**In search of the right biaxial strain in the (010) plane: the mean nearest-neighbour distance of Cu3Ag3Sn2 (Amm2)**

The aim here is to find the biaxial strain in the (010) plane at which Cu3Ag3Sn2 (Amm2) attains a mean nearest-neighbour distance of 2.7588 Å, to within 0.0010 Å. The answer comes from calculations with PET-OMat-S, run in UPET. Calculations are available only at the following settings: -2, -1, 0, +1 and +2 %.

The first run, at 0 %, gives 2.7523 Å. It is well established that stretching a crystal usually moves its atoms apart. As the current result was too low, the setting +2 % was the sensible next choice, and it returned 2.7591 Å. This meets the target within the tolerance, and two runs were needed in all.